Question: at which thickness of a film with (100) faces does the band gap of Sc3AlN4 (I4/mmm) reach 0.37 eV, within 0.02 eV? We answer it with calculations using PBEsol in VASP. The available settings are 4.4, 6.6, 8.8 and 11 Å. There are no runs at any other setting.

We start at 4.4 Å. That gives 0.81 eV. Too high at an extreme setting means the search can only move one way. The next run uses 8.8 Å and returns 0.40 eV. That moved toward the target without reaching it. The next run, further on at 11 Å, gives 0.36 eV. That is within the tolerance, so the search stops here.

Written out in one place, the runs above in the order they were made:

| thickness (Å) | band gap (eV) |
|---|---|
| 4.4 | 0.81 |
| 8.8 | 0.40 |
| 11 | 0.36 |